The biaxial strain in the (001) plane at which ScAlIn2N4 (P2/m) reaches a given strain normal to the plane

Search for the biaxial strain in the (001) plane that brings the strain normal to the plane of ScAlIn2N4 (P2/m) to 0.613 %, within 0.100 %. The values are calculated with PET-OMAD-S in UPET 0.3.1. The calculations can be done at -2, -1, +1 and +2 % and at no other setting.

Start at +2 %. Result: −1.122 %. Because a crystal that is stretched in a plane usually gets thinner across it and the current value is too low, the next setting to try is +1 %. This yields −0.578 %. The last two runs define a straight line. It hits the target near −1.2 %. The run at −1 %, the nearest setting, gives 0.594 %. The result is close enough to the target 0.613 %. No further run is needed.